A target effective hole mass among crystals that contain sulfur

We look for a crystal among 14 crystals that contain sulfur whose effective hole mass is 0.30 mₑ, to within 0.05 mₑ. Candidates are calculated one by one with PBE in the unnamed code.

Earlier calculations provide the minimum direct gap for all candidates. They are collected here.

```
candidate,minimum direct gap (eV)
MgHgS2 (Cm),0.9
Zr2As3PS12 (Pm),1.1
HgPbS2 (P3m1),0.8
Zn2Cd2SeS3 (P3m1),0.6
HfTi3S8 (I-42m),0.4
Al3GaIn4S12 (R3),1.1
NbAu3Se3S (R3m),1.0
K3SI (R3),1.8
RbKLu2S4 (C2/m),2.4
Zn6TeSe4S (P3m1),0.3
CdPbS2 (P3m1),1.9
Na4GeCS6 (Cm),1.4
ZnPbS2 (P3m1),1.7
Hf4SeS7 (R3m),0.6
```

For crystals that contain sulfur, earlier results suggest that a larger minimum direct gap usually comes with a larger effective hole mass, and the search follows this.

1. We start with Na4GeCS6. Its effective hole mass is 2.90 mₑ.
2. The result lies above the target, so the search moves to a smaller minimum direct gap. Zn6TeSe4S, at 0.3 eV, gives 0.27 mₑ.

The search therefore ends with this crystal.